# Looking through crystals that contain indium for a target value of effective electron mass

Question: which of 13 crystals that contain indium has an effective electron mass of 0.199 mₑ, within 0.030 mₑ? The effective electron mass is calculated for one candidate at a time, with AM05 in SIESTA. Relaxation of the structures was done separately, with PBEsol, before the runs listed here.

From previous calculations, the minimum direct gap of each candidate is listed below.

<table>
<tr><th>candidate</th><th>minimum direct gap (eV)</th></tr>
<tr><td>TaInO4 (P2/c)</td><td>3.7</td></tr>
<tr><td>GaInS3 (Cc)</td><td>1.3</td></tr>
<tr><td>Al2GaIn2As5 (R3m)</td><td>0.3</td></tr>
<tr><td>YSc2InN4 (Pmm2)</td><td>0.6</td></tr>
<tr><td>ScInCu2O4 (C2/m)</td><td>1.3</td></tr>
<tr><td>AlInO3 (R3c)</td><td>2.4</td></tr>
<tr><td>GaIn2BAs4 (I-4)</td><td>0.6</td></tr>
<tr><td>InAgGe2O6 (R-3)</td><td>1.1</td></tr>
<tr><td>ScAlGaInO6 (R3)</td><td>3.1</td></tr>
<tr><td>AlGa2InO6 (R3)</td><td>2.8</td></tr>
<tr><td>AlInO3 (R-3c)</td><td>2.1</td></tr>
<tr><td>AlGa3In2P6 (P3m1)</td><td>0.8</td></tr>
<tr><td>VInC2 (R3m)</td><td>1.2</td></tr>
</table>

Among crystals that contain indium, a larger minimum direct gap mostly goes with a larger effective electron mass, according to earlier results. The choice follows this. Run 1 is AlInO3 (R-3c). Result: 0.285 mₑ. The result is above target. Next comes GaInS3, whose minimum direct gap is smaller at 1.3 eV, and it gives 0.220 mₑ. This crystal fits the target, and the search ends after two runs.